## Finding a crystal with a specified bulk modulus among crystals that contain vanadium

Which of 16 crystals that contain vanadium reaches a bulk modulus of 142 GPa, within 5 GPa? We answer by computing candidates in turn with PET-OMat-S in UPET.

Known values of the formation energy, from earlier calculations, are listed for each candidate in the table.

```
candidate             formation energy (eV/atom)
HfTaVC3 (P-3m1)                          -0.6853
V2CoNiSi2 (R3m)                          -0.4738
VMoSiGe3 (Cm)                            -0.1820
Zr2VMn4W (R-3m)                          -0.0913
Hf2TiVN4 (I4/mmm)                        -1.5762
Ta3VCrC5 (R3m)                           -0.4103
Nb2VSn (Ama2)                            -0.1031
ZrVN2 (P3m1)                             -1.3572
VNiSi (half-Heusler)                     -0.3560
V3Mn3Sn2 (P-6m2)                         -0.0053
Hf3V2CN4 (R-3m)                          -1.3651
VNi2Si (Pmm2)                            -0.3090
V7WN8 (P-3m1)                            -1.0063
Ti2VCN2 (I4mm)                           -1.2571
Zr4V4ReW3 (C2/m)                         -0.1658
VOsSb (half-Heusler)                     -0.0668
```

Among crystals that contain vanadium, those with a higher formation energy mostly have a lower bulk modulus, according to earlier results. The search uses this trend. The first candidate is V3Mn3Sn2. Its bulk modulus comes out as 105 GPa. This falls short of the target. The next candidate has a lower formation energy. We choose VNiSi, with -0.3560 eV/atom, which yields 158 GPa. Fitting a straight line to the last two results gives a formation energy of about -0.2501 eV/atom. Of the candidates left, VNi2Si lies closest with -0.3090 eV/atom. The calculation returns 195 GPa. Contrary to the trend, VNi2Si takes us further from the target. This shows that the formation energy does not decide everything. We continue. Since the value is above the target, we try VOsSb, with a higher formation energy of -0.0668 eV/atom. This gives 142 GPa. With this result inside the tolerance, the search identifies this crystal and stops.